This entry determines, by SCAN calculations in VASP 6.6.1, the strain along [0001] under uniaxial stress at which B6O (R-3m) attains a volume per atom of 7.001 Å³ within 0.010 Å³. Calculations can be done at -4.5, -3, -1.5 and 0 % and at no other settings.

The first run, at 0 %, gives 7.273 Å³. With the value too high at this point, I use the fact that stretching a crystal usually gives it more volume. Accordingly I run -1.5 % next, which gives 7.179 Å³. Drawing a straight line through the two latest results, I expect the target at roughly -4.3 %. The nearest setting I can use is -4.5 %. It gives 6.994 Å³. With this value inside the tolerance, the search is complete after three runs.

For reference, here are all the runs described so far, in the order they were made.

```
strain (%)  volume per atom (Å³)
0                          7.273
-1.5                       7.179
-4.5                       6.994
```